## Control of minimum direct gap in BN (P6_3/mmc) by pressure

At what pressure does the minimum direct gap of BN (P6_3/mmc) reach 5.278 eV, within 0.030 eV? Calculations with PBE0 in Quantum ESPRESSO 7.5 are used to answer this. All calculations start from structures relaxed with rev-vdW-DF2. Calculations are available only at 0, 1.5, 3 and 6 GPa.

At 0 GPa, the first run yields 5.599 eV. With the extreme setting already giving too high a value, only settings in one direction are left to test. Next is 3 GPa, with a result of 5.272 eV. This meets the target of 5.278 eV within the tolerance, and no further runs are needed. Interpolation between the runs places exactly 5.278 eV at about 2.94 GPa.